Thickness of a film with (10-10) faces needed for a target density of states near the Fermi level of MnCrTe2 (P-3m1)

Task: set the thickness of a film with (10-10) faces so that the density of states near the Fermi level of MnCrTe2 (P-3m1) is 0.546 states/eV per atom, within 0.002 states/eV per atom. Method: PBE. Program: SIESTA. The structures used here come from a relaxation with PBEsol. That step came first. The available settings are 3.5, 7.1, 10.6 and 14.2 Å. No other setting can be run.

First run at 3.5 Å. Result: 0.657 states/eV per atom.

The first run used a setting at one end of the range. Its value was too high. Only settings on one side remain. The next run uses 7.1 Å. It gives 0.593 states/eV per atom.

The direction was right. The next run is at 10.6 Å, further along. Result: 0.551 states/eV per atom.

The value moved toward the target but did not reach it. So the run at 14.2 Å goes further. It gives 0.546 states/eV per atom.

This is close enough. The search stops.